Question: at what biaxial strain in the (0001) plane is the in-plane stress of Cr2PdRuP4 (P-3m1) equal to -1.49 GPa, within 0.03 GPa? Method: PBE calculations with VASP. The choice is limited to -2.4, -1.2, +1.2 and +2.4 %, the only settings at which runs can be made.

The search begins at +2.4 %, which gives 5.20 GPa.

Because more stretching needs more tensile stress, a value that is too high points to -1.2 %. That run gives -1.41 GPa.

The result moved toward the target but did not reach it. Going further, to -2.4 %, gives -1.49 GPa.

This is within the tolerance, so the search stops here.

The table below lists all runs described above, in the order in which they were made.

```
strain (%)  in-plane stress (GPa)
2.4                          5.20
-1.2                        -1.41
-2.4                        -1.49
```